Tuning the density of LiTaO3 (R-3c) by strain along [1-100] under uniaxial stress

This search looks for the strain along [1-100] under uniaxial stress at which LiTaO3 (R-3c) has a density of 7.275 g/cm³, within 0.005 g/cm³. Each run uses PW91 in SIESTA 5.4.2. Runs are available only at -2.25, -1.5, -0.75 and 0 %.

At 0 %, the first run gives 7.186 g/cm³. So far the result is too low. Because stretching a crystal usually lowers its density, the search moved to -0.75 %. That run gave 7.217 g/cm³. A straight line through the last two results meets the target near -2.15 %. The run at -2.25 % gives 7.277 g/cm³. The target of 7.275 g/cm³ is reached within the tolerance. The search ends here after three runs.